We want the strain along the line at right angles to a shortest lattice vector under uniaxial stress at which ScSb3Te2Se4 (single layer) has a minimum direct gap of 1.474 eV, to within 0.008 eV. To find it we run LAK in VASP at several settings. Before these calculations, all structures had been relaxed with r2SCAN. Runs are possible only at 0, +1, +2 and +3 %.

The first run, at 0 %, gives 1.415 eV. The first run sat at one end of the available range and came out too low, so only settings on one side remain. The next run uses +1 % and gives 1.455 eV. Since the last step fell short, the next setting is +2 %, beyond it. It yields 1.495 eV. The search ends without a match. The target of 1.474 eV lies between the results for +1 % and +2 %, which are neighbouring settings, but neither result is within the tolerance. The closer one is +1 %, with 1.455 eV. A straight line between the two results reaches the target at about +1.5 %.